Finding the share of Cl replaced by H at which NaCl (rock salt) reaches a given Poisson's ratio

Here it is shown how the share of Cl replaced by H can be found at which the Poisson's ratio of NaCl (rock salt) equals 0.2441 to within 0.0010. Each run is a calculation with PET-OMAD-S in UPET. Runs are restricted to a fixed set of settings, namely 0, 25, 75 and 100 %.

The search is started at 100 %, where 0.1790 is obtained.
A value that is too low was found at the first setting, which lies at the edge of the available range. All remaining candidates are on one side of it. 75 % is therefore chosen, and the result is 0.2169.
Moving in the same direction as before, the next run is made at 25 %. This is done because the last step went the right way but not far enough. It gives 0.2441.
The result is close enough to the target, 0.2441, and no further runs are needed. In total, three runs were made.

The runs are collected in the following table in the order in which they were carried out.

| share replaced (%) | Poisson's ratio |
|---|---|
| 100 | 0.1790 |
| 75 | 0.2169 |
| 25 | 0.2441 |